There are 11 crystals that contain gallium to choose from, and the target is a band gap of 2.4 eV, within 0.1 eV. Each candidate gets its own TASK calculation in GPAW. Structural relaxation was done beforehand, with PBE.

Each candidate comes with a known mean atomic mass, shown in the following table.

| candidate | mean atomic mass (u) |
|---|---|
| Al2GaAsP2 (P3m1) | 43.4 |
| Ga3InN4 (P-43m) | 47.5 |
| GaInSe2 (I222) | 85.6 |
| Ga4P3F3 (C2) | 42.9 |
| Ga2InN3 (Immm) | 49.4 |
| GaP (wurtzite) | 50.3 |
| GaIn3N4 (P-43m) | 58.8 |
| Ga2InP3 (R3) | 57.9 |
| ScGaO3 (P6_3/mmc) | 32.5 |
| Ga2O3 (R-3c) | 37.5 |
| AlGa2In2N5 (C222_1) | 46.6 |

Among crystals that contain gallium, a higher mean atomic mass has mostly gone together with a smaller band gap in earlier results, and that pattern guides the search.

1. Starting with GaIn3N4, the calculation gives 0.6 eV.
2. Since the value is below the target, ScGaO3 follows, its mean atomic mass of 32.5 u being lower. It returns 4.1 eV.
3. By a linear estimate from the last two results, the target lies near a mean atomic mass of 45.3 u. The closest remaining candidate is AlGa2In2N5, at 46.6 u, which yields 1.5 eV.
4. Joining the last two results with a straight line points to a mean atomic mass of roughly 41.7 u. That makes Ga4P3F3, with 42.9 u, the next choice. It returns 1.9 eV.
5. A straight line through the last two results puts the target at a mean atomic mass of about 38.3 u. Of the candidates left, Ga2O3 comes nearest (37.5 u), and it gives 3.9 eV.

After five runs, the search ends without a match. Judging by the results so far and the rule that steered the search, the crystal being sought should have a mean atomic mass between 37.5 u and 42.9 u, yet none of the untried candidates falls in that range. The nearest result came from Ga4P3F3, at 1.9 eV.